This entry searches for the biaxial strain in the (001) plane at which GeC7 (P-43m) has an in-plane stress of 4.05 GPa, within 0.80 GPa. All runs use PET-MAD-S 1.6+D3(BJ) in UPET. Runs are available only at -1, -0.5, +0.5 and +1 %.

Run 1 at -1 % gives -8.52 GPa. So far the value is too low. The search moves to +0.5 % because more stretching needs more tensile stress. Result: 3.97 GPa. This meets the target of 4.05 GPa. No further runs.